Among 9 crystals of four elements, we look for one whose net spin moment per atom equals 0.205 μB within 0.030 μB. CP2K calculates the net spin moment per atom at the PBE level for one candidate at a time. We relax all structures with LDA before these calculations. For each candidate, the density of states near the Fermi level is known from earlier calculations and appears in the following table.

```
candidate,DOS within 0.2 eV of the Fermi level (states/eV per atom)
Mn6ZnCuN2 (P4/mmm),0.86
NaMn6ZnN2 (P4/mmm),0.75
Mn6ZnAuN2 (P4/mmm),0.71
Fe2SnPbO6 (P4/mmm),0.40
CsTiSeO (Pmm2),0.49
Mn6ZnGaN2 (Fm-3m),0.68
La2MnRuO6 (Fm-3m),0.29
RbInCuN2 (P-4m2),0.16
La2TiMnO6 (Fm-3m),0.28
```

Earlier results show a trend within crystals of four elements. A higher density of states near the Fermi level mostly comes with a larger net spin moment per atom, which points to the next candidate.

Starting with Mn6ZnCuN2, we obtain 0.900 μB. That is too high, so the next candidate has a lower density of states near the Fermi level: Fe2SnPbO6, at 0.40 states/eV per atom. It gives 0.635 μB. Too high. The next choice is RbInCuN2, with a lower density of states near the Fermi level of 0.16 states/eV per atom, and it returns 0.199 μB. This crystal fits the target of 0.205 μB, and the search stops here.